**Effective hole mass among crystals that contain cadmium**

We looked for a crystal among 14 crystals that contain cadmium whose effective hole mass is 0.354 mₑ, with a tolerance of 0.030 mₑ. Each candidate was calculated in turn with PBE in VASP. We start from the minimum direct gaps of the candidates, which were calculated before:

| candidate | structure | minimum direct gap (eV) |
|---|---|---|
| CdSn4Te2S3 | R3m | 0.66 |
| Be4CdSe4S | Imm2 | 2.77 |
| Cd3HgSe2S2 | Cm | 0.30 |
| MgCd6Te6Se | Cm | 0.71 |
| MgCdB4C4 | P2/m | 1.05 |
| CaZnCdTe3 | P3m1 | 0.85 |
| ZnCd3Se4 | P3m1 | 0.55 |
| Cs2CdSnI6 | P4/m | 1.51 |
| ZnCd3Te2Se2 | Cmm2 | 0.45 |
| Zn3CdS4 | Amm2 | 1.56 |
| Mg8ZnCdO10 | R-3m | 2.24 |
| ZnCdSeS | Pm | 0.83 |
| Mg3Zn3Cd2O8 | P3m1 | 0.67 |
| Cd4HgS5 | I-4m2 | 0.66 |

Earlier results for crystals that contain cadmium show that those with a larger minimum direct gap mostly have a larger effective hole mass. We used this to guide which candidate to try.

First we calculated Cs2CdSnI6: 0.317 mₑ. This is lower than we want, so we went to Mg8ZnCdO10, whose minimum direct gap of 2.24 eV is larger. We get 1.511 mₑ. A linear estimate based on the last two results gives a minimum direct gap of about 1.53 eV. Of the remaining crystals, Zn3CdS4 is closest at 1.56 eV, and its result is 0.370 mₑ. This crystal fits the target of 0.354 mₑ, and the search ends after three runs.